### Search for a target transverse speed of sound among crystals that contain iron

For 11 crystals that contain iron, the question is which one reaches a transverse speed of sound of 3.53 km/s within 0.10 km/s. One candidate after another is calculated with PBEsol, using VASP.

Values of the mean nearest-neighbour distance, taken from earlier calculations, are shown for every candidate in the table.

```
candidate  structure  mean nearest-neighbour distance (Å)
Mn2FeCo      Heusler                                2.415
Fe2NiPt         Pmmm                                2.481
FeNiSi2       Pmn2_1                                2.263
FeS2            Pa-3                                2.191
Ba2FeTeO6      Fm-3m                                2.207
AlFeO3           R32                                1.884
Sc2Fe         I4/mcm                                2.668
MgFe3O4        Pm-3m                                2.122
HfVFe2       Heusler                                2.573
CdFe2O4     I4_1/amd                                2.016
Zr2Fe         I4/mcm                                2.673
```

Previous results show a trend within crystals that contain iron: a larger mean nearest-neighbour distance mostly goes with a lower transverse speed of sound. The search uses this to choose.

The search starts with HfVFe2, whose transverse speed of sound is found to be 2.34 km/s. Because the last result is too low, FeNiSi2 is chosen next for its smaller mean nearest-neighbour distance, 2.263 Å. It yields 4.45 km/s. According to a linear estimate from the last two results, the target corresponds to a mean nearest-neighbour distance of about 2.398 Å. The nearest remaining candidate is Mn2FeCo, at 2.415 Å, which yields 3.52 km/s. In total three runs were needed to find the crystal that was looked for.